The electron affinity of MgSe (wurtzite) is to be brought to 3.086 eV, within 0.030 eV, by choice of the thickness of a film with (10-10) faces. Runs at several settings are calculated with PBEsol in GPAW. Runs may be carried out at 3.7, 7.3, 11 and 14.6 Å, and at no other settings.

A first run at 14.6 Å gives 3.699 eV. Too high a value was returned by the first run, made at an extreme setting. This left settings on a single side, of which 7.3 Å was taken next. It gave 3.596 eV. The search is continued in the same direction, to 3.7 Å. This gives 3.083 eV. The result lies close enough to the target, and no further runs are needed. In total, three runs were made.